Which of 8 crystals of space group P-4m2 that contain thallium had a density of states near the Fermi level of 0.52 states/eV per atom, within 0.02 states/eV per atom? We calculated one candidate after another with PBE in Quantum ESPRESSO 7.5.

Below is the mean atomic mass of each candidate, which was known before the search.

| candidate | mean atomic mass (u) |
|---|---|
| CrTl2Ni3Se4 | 95 |
| LiTlSnSb2 | 115 |
| Na4Tl3Au | 113 |
| Na4Tl3Cu | 96 |
| Na4Tl3Cd | 102 |
| La3V3Tl2C2 | 100 |
| Sc3V3Tl2C2 | 72 |
| Zr2Al3Tl3 | 110 |

The choice was guided by earlier results for crystals of space group P-4m2 that contain thallium: a higher mean atomic mass mostly went with a lower density of states near the Fermi level.

1. For the first candidate, CrTl2Ni3Se4, the density of states near the Fermi level came out as 0.93 states/eV per atom.
2. This was too high, so the next candidate had a higher mean atomic mass: LiTlSnSb2, at 115 u. It gave 0.30 states/eV per atom.
3. The linear estimate pointed to a mean atomic mass of about 108 u. Among the remaining candidates, Zr2Al3Tl3 was nearest with 110 u, and it gave 0.51 states/eV per atom.

This was the crystal the search had been looking for, found after three runs.